## Matching a wanted bulk modulus within crystals that contain chlorine

Here 11 crystals that contain chlorine are checked one at a time for a bulk modulus of 65.2 GPa, to within 2.0 GPa, using MACE-MPA-0 in MACE.

For reference, the table below gives the volume per atom of the candidates, taken from earlier calculations.

```
candidate    structure  volume per atom (Å³)
Sr2Hf2SiCl5       Immm                  24.4
Na3LiCl4         P-43m                  28.4
LiAg3Cl4          C2/m                  21.1
Y4PClO4           P2/m                  17.1
Ag2ICl            R-3m                  25.6
LiCrAsCl          P3m1                  18.3
CsSnPbCl5         Fmmm                  33.4
NaLi5MnCl8        Immm                  19.7
Bi3SbPClO4          Cm                  20.1
Y2Ni3AsCl          R3m                  18.0
SnSbClO2          Cmcm                  18.5
```

For crystals that contain chlorine, the volume per atom and the bulk modulus have mostly moved in opposite directions in earlier results. So we pick candidates with that in mind.

For Y2Ni3AsCl, the first candidate, the calculation gives 71.4 GPa. The last result sits above the target. Next comes NaLi5MnCl8, with its larger volume per atom of 19.7 Å³, and it gives 29.5 GPa. The linear estimate is a volume per atom of about 18.3 Å³. LiCrAsCl, whose volume per atom is 18.3 Å³, comes nearest and gives 40.6 GPa. The search stops here without a match. Going by the results so far and the rule behind the search, the crystal we want should have a volume per atom between 18.0 Å³ and 18.3 Å³, but none of the untried candidates falls in that range. The closest result was for Y2Ni3AsCl, at 71.4 GPa.